The search covers 13 crystals of space group P3m1 that contain arsenic for a formation energy of -0.207 eV/atom ± 0.010 eV/atom. Each candidate is calculated separately with PBE in ABINIT. Each candidate's mean atomic mass is known in advance:

| candidate | mean atomic mass (u) |
|---|---|
| Na3Li3As2 | 29.95 |
| Al3As2P | 43.63 |
| AlIn2SbAs2 | 88.04 |
| Ga6SbAs2P3 | 65.24 |
| AlGaSbAs | 73.35 |
| InBAs2 | 68.87 |
| Al6SbAs2P3 | 43.87 |
| Ga3SbAsP | 72.80 |
| AlGa5As5P | 65.10 |
| TiGaInAs3 | 76.20 |
| In6SbAs2P3 | 87.79 |
| AlGa3AsN3 | 44.14 |
| TiInAs2 | 78.13 |

The choice is guided by earlier results for crystals of space group P3m1 that contain arsenic: where the mean atomic mass is higher, the formation energy is mostly higher as well. Candidate one, AlGa3AsN3, yields -0.341 eV/atom. AlGa5As5P follows, chosen for its higher mean atomic mass of 65.10 u. Result: -0.368 eV/atom. AlGa5As5P shifted the value the wrong way. Mean atomic mass does not account for everything here. TiGaInAs3 follows, chosen for its higher mean atomic mass of 76.20 u. Result: -0.233 eV/atom. Estimating linearly, the target corresponds to a mean atomic mass of about 78.34 u. TiInAs2, at 78.13 u, is run next and gives -0.207 eV/atom. That meets the target within the tolerance. This crystal is the one sought, and the search ends here.